The question here is which of 9 crystals of space group I4/m has a Debye temperature of 164.7 K, within 7.0 K. The Debye temperature is calculated one candidate at a time with SevenNet-0 in SevenNet.

Each candidate's mean atomic mass, which is known beforehand, is given below.

```
candidate  mean atomic mass (u)
Sr2LiRuO6                  37.9
Sr2CuTeO6                  46.2
Cd4HgO5                    73.0
Ni2CuPt12                 168.1
TaPt4                     192.3
FeNi2Pt12                 167.6
TaAg4                     122.5
HfTi4N4                    47.3
Ni2Pt12Ru                 170.6
```

For crystals of space group I4/m, previous results indicate that the Debye temperature is mostly lower where the mean atomic mass is higher. This trend is used to choose candidates. For Cd4HgO5, the first crystal calculated, the result is 287.6 K. That is above the target, so we choose TaAg4, whose mean atomic mass of 122.5 u is higher. It gives 169.3 K. The search is complete after two runs, with this crystal as the result.